Finding a target formation energy among crystals that contain lanthanum

Among 11 crystals that contain lanthanum, I searched for a formation energy of -1.929 eV/atom within 0.100 eV/atom, running MACE-MPA-0 in MACE 0.3.16 for one candidate at a time.

For reference, here is the volume per atom of every candidate, taken from earlier calculations:

```
candidate      structure  volume per atom (Å³)
LaEuAl6Ru4        P6/mmm                  18.0
LaZnPO              R-3m                  18.6
LaYSe3              P3m1                  28.9
NaLaHf2O6           Amm2                  13.9
LaNbPb2S3O3         Pmm2                  24.5
SrLaGaO4            I4mm                  13.6
LaYSiGeO7             P1                  14.6
LaSi2             P4_132                  22.3
Ba2LaNbO6           Amm2                  18.4
La2Y2Sc3AlO12        P-4                  12.5
LaYAl2O6            Imm2                  10.8
```

Previous results for crystals that contain lanthanum say that a larger volume per atom mostly means a higher formation energy, at least within this group. The search relies on that. First candidate: La2Y2Sc3AlO12, with a formation energy of -3.524 eV/atom. Below target, so the next candidate has a larger volume per atom: LaZnPO at 18.6 Å³. It gives -1.977 eV/atom. That is close enough to -1.929 eV/atom to be within the tolerance, so this crystal is the one sought.